Calculations with PBEsol in the unnamed plane-wave code were run one candidate at a time to find which of 11 crystals that contain caesium had an effective hole mass of 1.28 mₑ, within 0.07 mₑ.

Earlier calculations had given the minimum direct gap for every candidate. The values were as follows.

```
candidate            structure  minimum direct gap (eV)
Cs4Br3Cl                 Im-3m                    4.568
Cs2RbInF6                Fm-3m                    5.653
CsSnF3        cubic perovskite                    1.366
Cs2Pb2Br3Cl3              Pmmm                    1.507
CsKPb2I6                P4/mmm                    1.201
CsPbF3        cubic perovskite                    2.619
Cs2Pb2I3Br3               Pmmm                    1.111
CsCl                 CsCl type                    5.227
CsNbWO6                   Imma                    3.039
CsMgBr3               P6_3/mmc                    4.087
CsF                  rock salt                    5.640
```

Previous results for crystals that contain caesium pointed to a larger effective hole mass in those with a larger minimum direct gap, and this served as the guide for the search. CsKPb2I6 was taken first, and its effective hole mass came out at 0.12 mₑ. Since the value was too low, the next candidate had a larger minimum direct gap. This was CsMgBr3, with a minimum direct gap of 4.087 eV, and it gave 1.27 mₑ. This was the crystal we had been looking for, and the search ended there.